The goal was to identify which of 13 crystals that contain arsenic has a band gap of 1.62 eV to within 0.08 eV. For this purpose, the band gap was calculated with HSEsol in the unnamed plane-wave code, one candidate after another. The crystal structures used in these calculations had been relaxed beforehand with PBE.

For all candidates, the mean atomic mass is available in advance and is summarized below.

| candidate | mean atomic mass (u) |
|---|---|
| ZrCoAs (P4_2/mmc) | 75.03 |
| GaInSbAs (P3m1) | 95.31 |
| Al2In2Sb3As (R3m) | 90.48 |
| In4As3P (Cmm2) | 89.38 |
| Mn3SnAs (R-3m) | 71.69 |
| Ga2AsP (R3m) | 61.34 |
| Ga3InSb2As2 (P3m1) | 89.67 |
| Al2AsP (Cm) | 39.96 |
| AlInAsP (R3m) | 61.92 |
| NaMnAsO4 (Pnma) | 30.98 |
| GaInAsP (I2_12_12_1) | 72.61 |
| GaIn3As4 (R3m) | 89.23 |
| K2NaAlAs2 (Ibam) | 46.34 |

Earlier results for crystals that contain arsenic link a higher mean atomic mass to a smaller band gap in most cases, and this tendency served as a guide in choosing among them. The initial calculation, for Ga3InSb2As2, gives 0.00 eV. As the value lies below the target, the search continued with Ga2AsP, which has a lower mean atomic mass of 61.34 u and gives 1.51 eV. The value falls short of the target, and we therefore selected K2NaAlAs2, whose mean atomic mass of 46.34 u is lower. Its calculation gives 1.64 eV. This crystal is therefore the one sought, and the search ended after three runs.